Task: among 16 crystals that contain aluminium, find one with a longitudinal speed of sound of 6.17 km/s, within 0.20 km/s. Each candidate is calculated separately with LDA in SIESTA 5.4.2. Earlier calculations give the volume per atom of each candidate, listed in the table below.

```
candidate             volume per atom (Å³)
AlP (zinc blende)                   20.182
AlCd2AgSe4 (I-42m)                  25.584
Al2Pt (antifluorite)                16.892
AlN (rock salt)                      8.095
Al2InSb3 (I-4m2)                    30.286
InAlSb2 (P3m1)                      31.256
Al2Co (P4/mmm)                      14.163
Al4AsP3 (P-43m)                     20.742
Zn2AlAgS4 (I-42m)                   19.667
Al2NiCu (P4/mmm)                    11.890
Al4As3P (P-43m)                     21.917
Al6Ni2Ru (P-3m1)                    15.114
AlInAs2 (P-4m2)                     25.080
AlRu2Mo (Heusler)                   13.697
Al2Co (antifluorite)                14.314
LiAl2AgSe4 (I-4)                    23.009
```

To pick the next candidate, we use a trend seen in earlier results for crystals that contain aluminium: a larger volume per atom mostly comes with a lower longitudinal speed of sound.

As a first candidate, AlInAs2 gives 4.84 km/s. The result is too low, so the search moves to a smaller volume per atom. For Al4AsP3, with 20.742 Å³, the value is 7.24 km/s. Next, a linear estimate from the last two results gives a volume per atom of about 22.676 Å³, so LiAl2AgSe4 (23.009 Å³) is calculated. It gives 4.17 km/s. From a linear estimate based on the last two results, the target lies near a volume per atom of 21.532 Å³. We take Al4As3P (21.917 Å³) and get 6.27 km/s. The search among the candidates therefore ends with this crystal, whose result lies within the tolerance.